## Screening crystals of space group Pmmn by density

I searched 11 crystals of space group Pmmn for a density of 4.64 g/cm³, allowing 0.20 g/cm³ either way, calculating one candidate at a time with PET-OMAD-S in UPET. The table below gives the known mean atomic mass of every candidate.

<table>
<tr><th>candidate</th><th>mean atomic mass (u)</th></tr>
<tr><td>HfNb3Si4</td><td>71.2</td></tr>
<tr><td>ScTaInAs</td><td>103.9</td></tr>
<tr><td>Ta2O5</td><td>63.1</td></tr>
<tr><td>Nb2SiC</td><td>56.5</td></tr>
<tr><td>AlNi</td><td>42.8</td></tr>
<tr><td>TiAl2N3</td><td>24.0</td></tr>
<tr><td>MgPbS2</td><td>73.9</td></tr>
<tr><td>TiAl2</td><td>33.9</td></tr>
<tr><td>ZrHfSi2</td><td>81.5</td></tr>
<tr><td>V2O5</td><td>26.0</td></tr>
<tr><td>Nb2O5</td><td>38.0</td></tr>
</table>

I chose candidates using a trend from earlier results for crystals of space group Pmmn. Within this group, a higher mean atomic mass is mostly accompanied by a higher density.

The search began with Ta2O5, which gave a density of 7.61 g/cm³. To bring the value down, I turned to a crystal with a lower mean atomic mass. That was TiAl2N3, at 24.0 u, which gave 4.59 g/cm³. That is the crystal I was looking for: TiAl2N3, with 4.59 g/cm³, found in two runs.